Objective: an electron affinity of 3.48 eV ± 0.20 eV among 10 films that contain oxygen. Method: AM05 in SIESTA, one candidate per run. Earlier calculations give the following values of mean nearest-neighbour distance for the candidates.

```
candidate	crystal structure	film	mean nearest-neighbour distance (Å)
HfO2(110)	I4_1/amd	5.7 Å	1.9493
YNbO4(001)	P2/c	10.5 Å	1.9462
BaO(110)	rock salt	5.9 Å	2.6639
Ga3InO6(100)	–	12 Å, In at the surface	1.8985
SiO2(0001)	P3_121	10.9 Å	1.6103
Cu2O(111)	Pn-3m	7.3 Å	1.8396
AgAsO2(001)	C2	12.6 Å	1.9247
ZnO(10-10)	–	8 Å, O at the surface	1.9127
RbLaO2(11-20)	R-3m	5.6 Å	2.4546
TiSnO4(100)	I-4m2	3.9 Å	1.9135
```

For films that contain oxygen, earlier results link a larger mean nearest-neighbour distance to a mostly smaller electron affinity. The next candidate is chosen on that basis.

The first candidate is RbLaO2(11-20). Its electron affinity comes out as 0.36 eV. Below target. The next candidate, ZnO(10-10), has a smaller mean nearest-neighbour distance of 1.9127 Å and returns 4.67 eV. A straight line through the last two results puts the target at a mean nearest-neighbour distance of about 2.0623 Å. Of the remaining candidates, HfO2(110) (1.9493 Å) is nearest. It gives 2.51 eV. This is too low, so a crystal with a smaller mean nearest-neighbour distance is next: TiSnO4(100), with 1.9135 Å. It gives 5.01 eV. Too high. Moving to a larger mean nearest-neighbour distance, YNbO4(001) (1.9462 Å) is calculated and yields 3.55 eV. This is the crystal that was looked for, and the search ends.